A target electron affinity among sheets that contain selenium

The aim is to find, among 8 sheets that contain selenium, one whose electron affinity comes to 4.61 eV, within 0.03 eV. I ran rVV10 in VASP for one candidate at a time. All structures come from an earlier relaxation with PBE+D3(BJ), and I used them as they were.

Earlier calculations give the band gap for all candidates. I list them below.

| candidate | form | band gap (eV) |
|---|---|---|
| GeSnSe4 | single layer | 0.2 |
| ZnCd3Se4 | 2 layers | 1.3 |
| MoSe2 | single layer | 1.6 |
| Hf3SeS5 | single layer | 1.0 |
| HfSe2 | 4 layers | 0.3 |
| Hf2SeS3 | single layer | 0.8 |
| GaInSeS | single layer | 1.2 |
| Sn3Se2S4 | 2 layers | 0.8 |

The choice of candidates follows earlier results for sheets that contain selenium: there, those whose band gap is larger mostly have an electron affinity that is smaller.

1. For the first candidate, GaInSeS, I obtained 4.71 eV.
2. That is too high, so I moved to a crystal with a larger band gap: ZnCd3Se4, at 1.3 eV. It gave 4.68 eV.
3. A straight line through the last two results puts the target at a band gap of about 1.5 eV. Of the candidates left, MoSe2 comes nearest with 1.6 eV, and it gave 3.84 eV.

After three runs, I stopped the search without a match. Judging from the results so far and the rule that guided the search, the wanted crystal should have a band gap between 1.3 eV and 1.6 eV, but none of the untried candidates lies in that range. The closest result was that of ZnCd3Se4, at 4.68 eV.